Find the pressure that brings the band gap of ZnS (wurtzite) to 2.5 eV within 0.1 eV. Calculations use WC in FLEUR MaX-R8.1. Before these calculations, the structures were relaxed with PBEsol. The available settings are 0, 4, 8 and 16 GPa. Runs cannot be performed anywhere else.

Starting at 0 GPa, the calculation gives 2.1 eV. Since the first run was already at an end of the range and came out too low, all remaining settings lie on one side. 4 GPa is next and gives 2.3 eV. Linearly, the target would lie at about 8.0 GPa. The closest setting available is 8 GPa. It gives 2.5 eV. This falls within the tolerance, which ends the search.